At which pressure does the density of Fe6Si (R-3m) reach 8.11 g/cm³, within 0.01 g/cm³? Calculations with PBEsol in VASP answer this. Runs can only be done at 0, 2.5, 5 and 7.5 GPa. Nothing in between is available.

A first run at 0 GPa gives a value of 8.02 g/cm³. So far the result is too low. It is known that pressure raises the density. This points to 5 GPa as the next setting, and it gives 8.19 g/cm³.

From a linear estimate through the last two points, the target lies near 2.6 GPa. The closest available setting, 2.5 GPa, yields 8.11 g/cm³. That is close enough to the target of 8.11 g/cm³, so the search stops here after three runs.